A survey of crystals that contain phosphorus for a prescribed minimum direct gap

The search covers 12 crystals that contain phosphorus, of which one with a minimum direct gap of 0.686 eV, to within 0.070 eV, is required. Each candidate is calculated individually with RPBE in GPAW 26.7.0.

The volume per atom of each candidate is known from earlier calculations and is listed below.

```
candidate    structure  volume per atom (Å³)
GaAlP2            P3m1                21.580
InP        zinc blende                27.093
Al2InP3           P3m1                23.116
AlInP2           P-4m2                23.959
AlInAsP           P3m1                25.522
Li3P          P6_3/mmc                15.285
BP            wurtzite                11.986
NaSrP            P-62m                26.673
InP           wurtzite                27.088
AlGa2As2P         Imm2                23.478
AlGa2P3          I-4m2                21.660
Al2AsP             R3m                22.670
```

Among crystals that contain phosphorus, a larger volume per atom has in earlier results mostly gone together with a smaller minimum direct gap. The search draws on this tendency.

The first candidate is Al2AsP, for which the minimum direct gap comes out as 2.086 eV.

To lower the result, the search moves to a larger volume per atom, selecting InP (zinc blende) (27.093 Å³). The value obtained is 0.440 eV.

A straight line through the preceding two results meets the target at a volume per atom of approximately 26.432 Å³. The candidate closest to this is NaSrP, with 26.673 Å³, and it yields 1.223 eV.

The result lies above the target. A candidate with a larger volume per atom is therefore selected, namely InP (wurtzite), at 27.088 Å³, and its calculation yields 0.498 eV.

On the basis of the results obtained so far and the criterion that guided the search, the desired crystal would be expected to have a volume per atom between 26.673 Å³ and 27.088 Å³. None of the remaining candidates falls within this interval, and the search therefore ends without a match. The closest result was that of InP (wurtzite), at 0.498 eV.